Out of 10 crystals that contain hydrogen, which one has a band gap of 1.15 eV within 0.20 eV? Candidates are calculated one at a time with r2SCAN+D3(BJ) in VASP 6.6.1 to answer this.

The table below lists the formation energy for each candidate, taken from earlier calculations.

```
candidate	structure	formation energy (eV/atom)
ScHO2	Cmc2_1	-2.8647
MnH4Cl2O2	C2/m	-1.2941
ScHO2	Pnma	-2.8796
ScHO2	R-3m	-2.8133
H8C9S	P2_1/c	-0.0827
Na2CaH2Cl2	P4/mmm	-1.3011
TeH2C6S2I2	P-1	0.2302
P3H5O10	P-1	-1.7764
As2PH5O10	P-1	-1.3450
NbH5	I4/m	0.5630
```

Among crystals that contain hydrogen, earlier results indicate that a higher formation energy usually goes with a smaller band gap. That trend is used to guide the search.

Starting with NbH5, the calculation gives 0.00 eV.

Being too low, this calls for a candidate with a formation energy that is lower. TeH2C6S2I2, at 0.2302 eV/atom, gives 0.65 eV.

The last two results, joined by a straight line, suggest a formation energy of about −0.0258 eV/atom. That makes H8C9S the next choice, with −0.0827 eV/atom, and it returns 2.86 eV.

Going by the results so far and the rule that guided the search, the crystal we want should have a formation energy somewhere between −0.0827 eV/atom and 0.2302 eV/atom, but none of the candidates still untried falls in that range. The closest result came from TeH2C6S2I2, at 0.65 eV, so this is where the search ends after three runs.